## Finding the pressure that gives a target basal-plane product of resistivity and mean free path for CuPt (R-3m)

Calculations with PBEsol in VASP were used to find the pressure at which the basal-plane product of resistivity and mean free path of CuPt (R-3m) is 6.37 ×10⁻¹⁶ Ω m², within 0.01 ×10⁻¹⁶ Ω m². There are no runs outside 0, 5, 10, 15 and 20 GPa, so intermediate settings cannot be checked.

At 0 GPa the result is 6.57 ×10⁻¹⁶ Ω m². Result of the first run is too high, and it was taken at the outermost setting. The search therefore continues on the only side left, with 5 GPa, giving 6.51 ×10⁻¹⁶ Ω m². From a linear estimate the target lies at about 16.7 GPa, so next is 15 GPa, the closest available. It gives 6.42 ×10⁻¹⁶ Ω m². A straight line through the last two runs hits the target at about 20.6 GPa. The nearest available setting is 20 GPa, which gives 6.37 ×10⁻¹⁶ Ω m². That is within the tolerance of the target, so the search stops here after four runs.